For SrSe (rock salt), the share of Se replaced by S is changed until the mean nearest-neighbour distance is 3.0092 Å, within 0.0060 Å. All runs are done with r2SCAN+D3(BJ) in VASP 6.6.1. Only the values 0, 25, 50, 75 and 100 % can be sampled in the calculations.

We start at 75 %. The result is 3.0368 Å.

The value is too high. With one run, the direction is not yet known. A second run at 100 % gives 3.0070 Å.

This result lies close enough to the target of 3.0092 Å. The search stops after two runs.

Between the runs, an interpolation puts the exact value of 3.0092 Å at about 98.2 %.